Among 16 crystals that contain selenium, we are looking for one whose minimum direct gap is 1.129 eV, to within 0.070 eV. Each candidate is calculated in turn with PBEsol in VASP.

For every candidate, the mean atomic mass is known in advance and listed below.

| candidate | structure | mean atomic mass (u) |
|---|---|---|
| Lu2CdSe4 | spinel | 111 |
| Pb2SeS | P-4m2 | 131 |
| Na4SeS | P4/mmm | 34 |
| ZnBeSe2 | P3m1 | 58 |
| CaMg2CdSe4 | Cm | 65 |
| Cs6ZnSnSe6 | Cm | 104 |
| NaPdPSe4 | I4/mcm | 68 |
| Be7HgTe2Se6 | Amm2 | 62 |
| Te2Se7 | P1 | 90 |
| Cu2SeC2SN2 | Pm | 36 |
| CuBiSeO | P4/nmm | 92 |
| Zn3CdSe4 | P-4m2 | 78 |
| Zn3TeSe2 | I-4m2 | 80 |
| VAlSe4 | I-4 | 66 |
| Cd5HgSe3S3 | Cm | 91 |
| Mg3Zn5Se8 | Pm | 64 |

When choosing among crystals that contain selenium, it helps that a higher mean atomic mass has mostly gone with a smaller minimum direct gap in earlier results for such crystals. We let this guide the search.

1. First up is Cd5HgSe3S3. Its minimum direct gap is 0.424 eV.
2. We are too low, which points to a crystal with a lower mean atomic mass. With 64 u, Mg3Zn5Se8 fits, and it gives 1.641 eV.
3. From a straight line through the previous two results, the target should sit at a mean atomic mass near 75 u. The best match left is Zn3CdSe4, whose mean atomic mass is 78 u, and it gives 0.936 eV.
4. Too low. The next candidate should have a lower mean atomic mass, so we pick NaPdPSe4, with 68 u, and get 1.154 eV.

With that, this crystal meets the target of 1.129 eV, and no further candidates need checking.